### Screening crystals of space group I-4m2 for a target density

The question addressed is which of 11 crystals of space group I-4m2 reaches a density of 3.513 g/cm³, within 0.200 g/cm³. The density is obtained candidate by candidate from MACE-MPA-0 calculations in MACE 0.3.16.

The following table gives the known mean atomic mass for every candidate.

```
candidate,mean atomic mass (u)
InSn,116.8
LaGeAs,95.5
In3Sb2N,100.3
NbGaO4,37.8
Pd3Pt3Sb2,143.5
AlGa2P3,43.2
Al5As4P,46.6
YNbSiGeO8,34.2
ScGeSbTe4,107.1
Cd3SeS2,80.1
Pb4TeSeS2,137.4
```

Since earlier results for crystals of space group I-4m2 show a higher density mostly where the mean atomic mass is higher, the candidates are chosen with this in view. The first candidate is In3Sb2N, with a calculated density of 6.002 g/cm³. The value is above the target. A lower mean atomic mass is therefore sought, and Cd3SeS2 (80.1 u) is calculated next, giving 4.827 g/cm³. A linear estimate from the two latest results gives a mean atomic mass of approximately 57.5 u. Of the candidates not yet calculated, Al5As4P lies nearest at 46.6 u, and it yields 3.389 g/cm³. Accordingly, this is the crystal sought, and the search is concluded.